# Tuning the mean nearest-neighbour distance of Ga2In3AsP4 (R3m) by strain along [0001] under uniaxial stress

Goal: a mean nearest-neighbour distance of 2.4764 Å for Ga2In3AsP4 (R3m), within 0.0009 Å, by choice of strain along [0001] under uniaxial stress. The runs are done with PBE in VASP 6.6.1. Only the settings -1.5, -0.75, 0, +0.75 and +1.5 % are available for runs.

We start at -0.75 % and obtain 2.4676 Å.

The value so far is too low. Since stretching a crystal usually moves its atoms apart, the next run uses 0 %. It gives 2.4720 Å.

The last two runs define a line that meets the target near +0.75 %. Running at +0.75 %, the nearest setting, gives 2.4767 Å.

The deviation from the target of 2.4764 Å is within the tolerance, so no further runs are needed.